**Search over biaxial strain in the (110) plane for a chosen mean nearest-neighbour distance of HfSi2SnO8 (I-4m2)**

The mean nearest-neighbour distance of HfSi2SnO8 (I-4m2) was to be brought to 1.7090 Å, within 0.0008 Å, by choosing the biaxial strain in the (110) plane. Each run used PBEsol in VASP. Runs were possible only at -2, -1, 0, +1 and +2 %.

A first calculation at 0 % returned 1.7134 Å. It is known that stretching a crystal usually moves its atoms apart. Because the current value was too high, -1 % was chosen next. It gave 1.7094 Å. That met the target of 1.7090 Å within the tolerance, which closed the search.